## Determination of the biaxial strain in the (100) plane that gave ScAlN2 (P4/mmm) the wanted density

The objective was a density of 4.247 g/cm³ (tolerance 0.020 g/cm³) for ScAlN2 (P4/mmm), adjusted through the biaxial strain in the (100) plane. Runs were done in VASP 6.6.1 with PBEsol. Runs were possible only at -2.4, -1.2, 0, +1.2 and +2.4 %.

At 0 %, the initial run yielded 4.171 g/cm³. Because stretching a crystal usually lowers its density, and because the value so far was too low, the search continued with −2.4 %. This run gave 4.332 g/cm³.

A straight-line estimate through the last two results gave roughly −1.1 %. Rounded to the nearest available setting, −1.2 %, this yielded 4.251 g/cm³. The tolerance was met, and the search ended here.